**Dependence of the volume per atom of Mg3Cd4HgSe8 (Pm) on biaxial strain in the (010) plane**

The question addressed here is at which biaxial strain in the (010) plane the volume per atom of Mg3Cd4HgSe8 (Pm) comes to 26.957 Å³ within 0.050 Å³. Calculations with LDA in GPAW 26.7.0 provide the answer. Calculations are available only at the settings -2, -1, 0, +1 and +2 %.

The opening run is made at 0 % and gives 26.462 Å³. It is known that stretching a crystal usually gives it more volume. As the result so far is too low, the search moves to +2 %, where the value is 26.943 Å³. This is within the tolerance, and the search ends after two runs.